We want a crystal with an electron affinity of 6.00 eV, give or take 0.10 eV, from a set of 10 single layers that contain sulfur. Each candidate gets its own r2SCAN calculation in VASP. The geometries used here had been relaxed with PBE first. Here is the band gap of each candidate, from earlier calculations.

```
candidate    band gap (eV)
GeSnS4                 1.3
Al3Se2S                2.3
In3Se2S                1.9
ZrSnS4                 0.6
TiS2                   1.0
LaBiS2O                1.2
Ga3Se2S                2.4
Al4Ga2Se3S3            2.4
TiSnS4                 0.4
PtSnS4                 1.5
```

Among single layers that contain sulfur, a larger band gap has mostly gone with a smaller electron affinity in earlier results. That guides the choice here.

First up is Ga3Se2S, with an electron affinity of 3.81 eV.

The result is too low. We move to TiS2, whose band gap is smaller at 1.0 eV, and get 6.04 eV.

That fits the target of 6.00 eV. The crystal is found after two runs.